### Tuning the lattice parameter c of La2ScGaO6 (P4/mmm) by pressure

Problem: for La2ScGaO6 (P4/mmm), which pressure brings the lattice parameter c to 7.7928 Å within 0.0100 Å? Each trial is a MACE-MPA-0 calculation in MACE. The available settings are limited to 0, 5, 10 and 20 GPa.

At 0 GPa, the first run gives 7.9143 Å. With the value too high and given that pressure usually shortens the lattice parameters, the search moves to 10 GPa. Result: 7.7858 Å. Close enough to 7.7928 Å, within the tolerance. Done.